Picking out a crystal of wanted band gap from crystals that contain gallium

Target: a band gap of 2.333 eV, within 0.070 eV, from a pool of 11 crystals that contain gallium. Each run covers one candidate, using LDA in Quantum ESPRESSO 7.5. Before these calculations, the crystal structures were relaxed with PBE. For guidance, the known mean atomic mass of every candidate is listed here.

| candidate | structure | mean atomic mass (u) |
|---|---|---|
| YSc2GaN4 | I-4m2 | 38.07 |
| Ga2InBiO6 | R3 | 55.92 |
| Al2GaSb3 | Imm2 | 81.49 |
| ScAlGa2S6 | R3 | 40.37 |
| Ga4Sb2AsP | Cm | 78.54 |
| Ga2O3 | R-3c | 37.49 |
| KYGa2Sb2 | Pmm2 | 85.16 |
| ScAl3Ga4S12 | R3 | 39.48 |
| Al2GaIn9As12 | Cm | 85.67 |
| ScGaInN3 | C2/c | 45.25 |
| BaNaGa3P4 | P-43m | 54.82 |

Among crystals that contain gallium, a higher mean atomic mass has mostly gone with a smaller band gap in earlier results, and the search uses this as a guide.

Starting from Al2GaSb3, the calculated band gap is 0.518 eV. Too low. Moving to a lower mean atomic mass, we try Ga2O3 (37.49 u) and get 2.298 eV. This crystal is the one sought, so the search ends after two runs.